The density of MnCdTe2 (Cm) and the biaxial strain in the (001) plane needed to hit the target

My goal was a density of 5.20 g/cm³ for MnCdTe2 (Cm), within 0.01 g/cm³, by adjusting the biaxial strain in the (001) plane. I did the calculations in VASP at the r2SCAN level. Runs are possible only at -2, -1, 0, +1 and +2 %.

I began with 0 %, which gave 5.25 g/cm³. The value so far was too high. Since stretching a crystal usually lowers its density, I knew which side to go to, and the next run at +1 % gave 5.19 g/cm³. That falls within the tolerance, so I did not need further runs. It took two runs in all.